# Adjusting strain along [001] under uniaxial stress to reach a target volume per atom in Pb (bcc)

The question is at which strain along [001] under uniaxial stress the volume per atom of Pb (bcc) reaches 30.783 Å³, within 0.005 Å³. We answer it with r2SCAN calculations in GPAW 26.7.0. Keep in mind that the calculations are available at -0.5, 0, +0.5 and +1 % and at no other settings.

At +1 %, the result is 30.767 Å³. We began at the edge of the range of settings, and the value fell short. The search can only continue on the remaining side, and the next candidate is +0.5 %, giving 30.784 Å³.

This is acceptably close to the target of 30.783 Å³, so the search is complete. Exactly 30.783 Å³ corresponds, by interpolation between the runs, to about +0.529 %.